### Finding the biaxial strain in the (0001) plane that gives LaYCl6 (P-6) a chosen volume per atom

Here the biaxial strain in the (0001) plane serves as the setting to be tuned. The goal is a volume per atom of 25.389 Å³ for LaYCl6 (P-6), within 0.040 Å³, as calculated with PET-OMat-S+D3(BJ) in UPET 0.3.1. The search is restricted to 0, +1, +2 and +3 %, since runs are possible at these settings alone.

A first calculation is made at 0 %. It yields 24.633 Å³. The last result was too low. The correction follows from the fact that stretching a crystal usually gives it more volume. The next run was made at +2 %. This gave 25.141 Å³.

A straight line through the last two runs reaches the target at about +3.0 %. The nearest available setting is +3 %, which gives 25.400 Å³. The run at +3 % gives 25.400 Å³, which meets the target. In total, three runs were needed.